This search sought the biaxial strain in the (100) plane giving HfTaC2 (P-4m2) a strain normal to the plane of -1.622 %, within 0.200 %. All runs used vdW-DF with SIESTA. Runs were possible only at -2, -1, +1 and +2 %.

A first calculation at -1 % returned 0.964 %. The last value came out too high. As a crystal that is stretched in a plane usually gets thinner across it, the appropriate side was clear, and +2 % produced -1.654 %. The tolerance was met at this point, and the search for -1.622 % was complete. By interpolation, the exact target of -1.622 % lay at about +1.96 %.